Determination of the biaxial strain in the (100) plane at which Ni3PtSi2Ge2 (Pm) attains a prescribed volume per atom

It is asked at which biaxial strain in the (100) plane the volume per atom of Ni3PtSi2Ge2 (Pm) reaches 13.863 Å³, within 0.007 Å³. The question is answered by calculations with PET-OMat-S in UPET 0.3.1. The settings open to calculation are restricted to 0, +0.5, +1 and +1.5 %.

The search is begun at 0 %, where 13.718 Å³ is obtained.

Because the current result is too low and stretching a crystal usually gives it more volume, the search proceeds to +0.5 %. The value found there is 13.765 Å³.

A linear estimate from the last two runs places the target at about +1.54 %. The run is therefore made at +1.5 %, the nearest available setting, and yields 13.867 Å³.

The tolerance is thereby met, and no further runs are needed.